### Share of In replaced by Pd required for a given density of InCoCuAg (P3m1)

This search looks for the share of In replaced by Pd that gives InCoCuAg (P3m1) a density of 9.273 g/cm³, allowing 0.030 g/cm³. All runs are done in VASP with PBEsol. The settings at which a run can be performed are 0, 33.3, 66.7 and 100 %, and no intermediate values are available.

The search starts at 100 %, which gives 9.442 g/cm³. Because the starting setting lies at the edge of the range and its result is too high, the remaining settings all lie on one side. Of these, 33.3 % is run next and yields 9.025 g/cm³. A straight line through the two latest results gives about 73 %. The nearest setting that can be used is 66.7 %. It gives 9.277 g/cm³. With this result inside the tolerance of the target, the search is complete.

The table below lists all runs described above in the order in which they were carried out.

| share replaced (%) | density (g/cm³) |
|---|---|
| 100 | 9.442 |
| 33.3 | 9.025 |
| 66.7 | 9.277 |